Finding the biaxial strain in the (100) plane that gives HfSeS (P2/m) a wanted density

The question here concerns HfSeS (P2/m): what biaxial strain in the (100) plane brings its density to 7.100 g/cm³, give or take 0.030 g/cm³? Calculations with rev-vdW-DF2, carried out in CP2K 2026.2, provide the answer. The calculations, however, can only be carried out at -3, -1.5, 0, +1.5 and +3 %, and at no other settings.

We begin at -1.5 %, where the calculation yields 6.943 g/cm³. The result up to this point is too low. It is known that stretching a crystal usually lowers its density, so the setting has to be shifted accordingly, and with -3 % the calculation gives 7.110 g/cm³. With this result inside the tolerance, the search stops, having taken two runs in total.